Task: find which of 8 crystals of space group P-4m2 that contain tellurium has an effective electron mass of 0.095 mₑ within 0.010 mₑ, calculating the effective electron mass with r2SCAN in the unnamed code for one candidate at a time.

Band gap for each candidate, from earlier calculations:

| candidate | band gap (eV) |
|---|---|
| MgZn2CdTe4 | 1.711 |
| Al3AgP2Te2 | 0.867 |
| Al3CuP2Te2 | 0.843 |
| ZnCdTe2 | 1.346 |
| MgZn2PbTe4 | 1.060 |
| MgZn2HgTe4 | 1.210 |
| Al3AgAs2Te2 | 1.189 |
| Cd2TeSe | 0.924 |

In earlier results for crystals of space group P-4m2 that contain tellurium, band gaps and effective electron masses mostly move in opposite directions, a larger band gap going with a smaller effective electron mass. This guides the choice.

First: MgZn2HgTe4, giving 0.106 mₑ. Too high. Next is ZnCdTe2, whose band gap is larger (1.346 eV). Result: 0.101 mₑ. So this crystal is the one sought.